For Ga4As3P (Pm), the pressure giving a lattice parameter b of 3.8855 Å within 0.0020 Å is located by calculations with PET-OMAD-S+D3(BJ) in UPET 0.3.1. Runs can be performed at 0, 0.5, 1, 1.5 and 2 GPa, and at no other setting.

A first calculation at 0 GPa gives 3.9090 Å. It is known that pressure usually shortens the lattice parameters. As the value was too high, the search moved to 0.5 GPa, and the result was 3.9004 Å. A straight line through the last two runs reaches the target at about 1.37 GPa. The nearest available setting is 1.5 GPa, which gives 3.8843 Å. The deviation from the target is within the tolerance. The search therefore ends.